Among 12 crystals that contain tin, one with a formation energy of -1.615 eV/atom, within 0.070 eV/atom, is sought. Candidates are calculated one at a time with revPBE in VASP. The following values of volume per atom for the candidates come from earlier calculations.

| candidate | structure | volume per atom (Å³) |
|---|---|---|
| Ge2Sn3Pb | P3m1 | 34.53 |
| SnPbBiP | R3m | 36.28 |
| Sr4Sn2BiSbP4 | I4mm | 30.38 |
| GeSnO4 | P2_1/c | 11.37 |
| Sr2HfSnO6 | Fm-3m | 14.28 |
| Ge2Sn3C | P3m1 | 24.61 |
| SnPbBiAs | R3m | 37.71 |
| SiGeSn2O8 | P-1 | 10.82 |
| Ni3Sn | Fm-3m | 13.35 |
| Si3SnC4 | Amm2 | 12.02 |
| SnPb2SeS2 | P3m1 | 28.02 |
| SiGe2Sn3 | P3m1 | 30.21 |

Among crystals that contain tin, a larger volume per atom mostly goes with a higher formation energy, according to earlier results. The choice of candidate follows this. The first candidate is GeSnO4, and its formation energy comes out as -1.440 eV/atom. Since the value is too high, SiGeSn2O8 follows, with its smaller volume per atom of 10.82 Å³. The result is -1.651 eV/atom. This crystal meets the target within the tolerance, which ends the search.